**Selection of a crystal with a given elastic constant C44 from a set of crystals that contain yttrium**

Calculations with PBE in the unnamed plane-wave code are used to find, among 11 crystals that contain yttrium, a crystal whose elastic constant C44 equals 34 GPa to within 4 GPa. Only one candidate is calculated at a time.

The candidates are listed below together with their mean nearest-neighbour distance, taken from earlier calculations.

```
candidate           mean nearest-neighbour distance (Å)
YAl3 (Cu3Au type)                                 3.014
Y2Al8Co (P4/mmm)                                  2.750
YGa2N3 (P-3m1)                                    2.226
YSc3InN5 (R3m)                                    2.296
LiY6In (P-6m2)                                    3.390
YSc4N5 (I4/mmm)                                   2.228
Y3ScAu4 (Im-3m)                                   3.083
YAlIn2N4 (I4/mmm)                                 2.162
Y2O3 (R-3c)                                       2.245
Y5Si3Ge (P6_3/mcm)                                2.952
Y2Al5In (I4/mmm)                                  3.055
```

For crystals that contain yttrium, a larger mean nearest-neighbour distance has been found in earlier results to go mostly with a lower elastic constant C44, and the selection was guided accordingly. The calculation for YSc3InN5, chosen as the first candidate, gives 102 GPa. Since the value is too high, the search moves to a larger mean nearest-neighbour distance. For Y2Al5In, with 3.055 Å, 54 GPa is obtained. From a linear estimate, a mean nearest-neighbour distance of about 3.371 Å is expected to give the target. The calculation is therefore performed for LiY6In (3.390 Å), the closest remaining candidate, giving 21 GPa. A crystal with a smaller mean nearest-neighbour distance is required because the result lies below the target. Y3ScAu4, with a mean nearest-neighbour distance of 3.083 Å, is calculated next and gives 36 GPa. The target is met by Y3ScAu4, which gives 36 GPa. In total, four runs were required.